Our task is to locate the strain along [0001] under uniaxial stress that brings the effective hole mass of NiPtO4 (P-3m1) to 2.647 mₑ, within 0.010 mₑ, by means of r2SCAN+SOC calculations in the unnamed plane-wave code. All structures entered the calculations in the form obtained from an earlier relaxation with r2SCAN+rVV10. The search is restricted to the settings at which runs can be performed, namely -3, -2, -1 and 0 %.

Starting at 0 %, we obtain 2.718 mₑ.

The first run was made at the extreme setting, and the value obtained is too high. Only settings on one side remain, so -1 % is taken next. It gives 2.646 mₑ.

This lies within the tolerance of the target, and the search ends here after two runs.